A series of rigid-ion Morse calculations with LAMMPS was used to identify the strain along [100] under uniaxial stress at which the transverse strain of SnO2 (rutile) comes to 0.36 %, within 0.07 %. Calculations are available only at the following settings: -2, -1, +1 and +2 %.

The search started at −2 % with a result of 0.71 %. It is known that a crystal that is stretched in one direction usually shrinks across it. As the value so far was too high, the search moved to −1 %, where the result was 0.35 %. The result is within the tolerance, so no further runs were required. Interpolation between the calculated points places the exact value of 0.36 % near −1.03 %.